## Screening crystals that contain titanium for a target density

The goal is a density of 8.7 g/cm³, within 0.4 g/cm³, among 13 crystals that contain titanium. The candidates are calculated one by one with r2SCAN in VASP. Each candidate's mean atomic mass is known in advance, as shown in the following table.

| candidate | structure | mean atomic mass (u) |
|---|---|---|
| ZrTi2NbN4 | P4/mmm | 42 |
| Ba3Hf2TiO9 | P4/mmm | 64 |
| Zr2HfTiN4 | Pmm2 | 58 |
| Hf3TiSe8 | P1 | 101 |
| Hf3Ti2MoN6 | C2/m | 68 |
| TiGe2O6 | C222 | 32 |
| TiIr | CsCl type | 120 |
| Sr2TiPbO6 | Fm-3m | 53 |
| TiH | P4_2/mmc | 24 |
| TiIr | Pmma | 120 |
| KYTi2O6 | P4/mmm | 32 |
| BaSrZrTiO6 | P4_2/mmc | 46 |
| TiNbCu6 | Pmm2 | 65 |

Earlier results for crystals that contain titanium show that those with a higher mean atomic mass mostly have a higher density, and this guides which candidate to try next.

Starting with KYTi2O6, the density is 4.6 g/cm³.

Below target. A candidate with a higher mean atomic mass is taken: Hf3Ti2MoN6, mean atomic mass = 68 u, giving 10.5 g/cm³.

Drawing a straight line through the two latest results suggests a mean atomic mass of roughly 57 u. The closest remaining crystal is Zr2HfTiN4, at 58 u, which yields 8.5 g/cm³.

This crystal meets the tolerance, and the search closes after three runs.